Which of 12 crystals of space group P-3m1 has a formation energy of -3.171 eV/atom, within 0.080 eV/atom? The formation energy is calculated with PBE in VASP 6.6.1, one candidate at a time.

Values of the mean nearest-neighbour distance for all candidates were available from earlier calculations and are collected below.

| candidate | mean nearest-neighbour distance (Å) |
|---|---|
| LiAgGe2B2 | 2.31 |
| CoAgAs2 | 2.49 |
| Al3CuRh | 2.49 |
| Co2PdSi6 | 2.31 |
| YScTi2O6 | 2.04 |
| PdPt2 | 2.79 |
| AlIn2P3 | 2.65 |
| Cu2Ru3 | 2.44 |
| CoAuAs2 | 2.49 |
| HfCrN2 | 2.18 |
| Cs2PtC2 | 2.26 |
| Sc5VN6 | 2.21 |

Among crystals of space group P-3m1, a larger mean nearest-neighbour distance has mostly gone with a higher formation energy in earlier results, and the search uses this as a guide.

1. A first calculation for Cs2PtC2 gives -0.139 eV/atom.
2. Being above the target, this calls for a smaller mean nearest-neighbour distance. HfCrN2, at 2.18 Å, gives -0.873 eV/atom.
3. The value is too high, so we turn to YScTi2O6, whose mean nearest-neighbour distance is smaller at 2.04 Å. Its result is -3.181 eV/atom.

This crystal meets the target of -3.171 eV/atom within the tolerance, and the search stops.